The question was at which share of Zr replaced by Hf the effective hole mass of Zr2TeSO2 (P2_1) comes to 0.620 mₑ, within 0.004 mₑ. We answered it with LDA calculations in VASP. Runs can be performed at 25, 50, 75 and 100 %, and at no other setting.

We started at 100 % and obtained 0.541 mₑ.

The search began at an extreme setting. That run gave a value below the target. All remaining candidates therefore lie on one side. The next run, at 50 %, gives 0.560 mₑ.

The last run approached the target but did not reach it. The next run, further along at 25 %, yielded 0.622 mₑ.

This meets the tolerance. In total, the search required three runs.